## Protocol: selecting one of the crystals of space group R3 by its maximum zone-centre phonon frequency without LO shift

Which of 12 crystals of space group R3 has a maximum zone-centre phonon frequency without LO shift of 399.8 cm⁻¹, within 40.0 cm⁻¹? I calculate the maximum zone-centre phonon frequency without LO shift candidate by candidate with PET-OMat-S+D3(BJ) in UPET.

For every candidate I already have the mean atomic mass:

```
candidate      mean atomic mass (u)
Sn3SeS5                        66.2
TiPbI6                        127.1
In8As7P                        92.1
BaHfFe2O6                      52.4
SnPbCl6                        67.3
Sr2CaGa3Si3H3                  42.6
SnPbBr6                       100.7
Li2TaSbO6                      41.3
Sn3Se4S2                       81.8
AlGa7As6P2                     64.2
Sr2CaGa3Sn3H3                  65.3
Sr2CaGa3Ge3H3                  53.8
```

Guide for the search: among crystals of space group R3, earlier results show that a higher mean atomic mass mostly comes with a lower maximum zone-centre phonon frequency without LO shift.

The first candidate is SnPbCl6, which gives 286.2 cm⁻¹. Since the result falls short of the target, I choose AlGa7As6P2, with a lower mean atomic mass of 64.2 u. It yields 403.1 cm⁻¹. The result is close enough to 399.8 cm⁻¹, so this crystal is my answer.